**Tuning the strain normal to the plane of Si5C7 (Cm) by biaxial strain in the (010) plane**

For Si5C7 (Cm), the biaxial strain in the (010) plane is sought at which the strain normal to the plane equals 0.057 % within 0.009 %. All runs use r2SCAN in the unnamed code. The data cover the settings -1, -0.5, +0.5 and +1 % and no others.

Starting at -1 % yields 0.119 %. The value so far is too high. Since a crystal that is stretched in a plane usually gets thinner across it, the next setting is -0.5 %, on the side this points to. It gives 0.054 %. With that, the result lies within the tolerance, and the search stops after two runs.